## Searching among films that contain strontium for a chosen band gap

One at a time, 12 films that contain strontium are examined with HSE06 in the unnamed code to find a crystal whose band gap comes to 3.632 eV, within 0.200 eV. Previous calculations have established the mean nearest-neighbour distance of all the candidates, which are summarised in the table below.

```
candidate        crystal structure    film  mean nearest-neighbour distance (Å)
SrAgBiSe3(010)              P2_1/m   8.4 Å                               2.7174
SrMg2As2(10-11)              P-3m1  13.5 Å                               2.7488
SrAlGaS4(101)               P4/nbm   9.2 Å                               2.3106
Ba2SrS3(100)                  Immm  11.0 Å                               3.0067
SrAlGaSe4(101)              P4/nbm   4.8 Å                               2.4860
Sr5TeSe4(100)                 I4/m  19.9 Å                               3.0769
SrCoGe2O6(001)                C2/c   7.9 Å                               1.8280
Sr2TiO4(100)                I4/mmm   3.9 Å                               2.0375
SrS3(010)                     Aea2   4.0 Å                               2.3043
SrGeF6(110)                  Fm-3m   8.9 Å                               1.8678
Sr2MgSb2(100)               Cmc2_1   9.5 Å                               2.9840
SrTa2O6(11-20)               P-31m  10.6 Å                               1.9711
```

Among films that contain strontium, previous calculations indicate that a larger mean nearest-neighbour distance usually goes with a smaller band gap. This trend informs which candidate to examine next.

The first candidate is SrMg2As2(10-11), whose band gap comes out as 2.064 eV.

Since the value is too low, the next candidate should have a smaller mean nearest-neighbour distance. SrAlGaS4(101), with 2.3106 Å, gives 3.576 eV.

That matches the target of 3.632 eV, so this crystal is the one being looked for.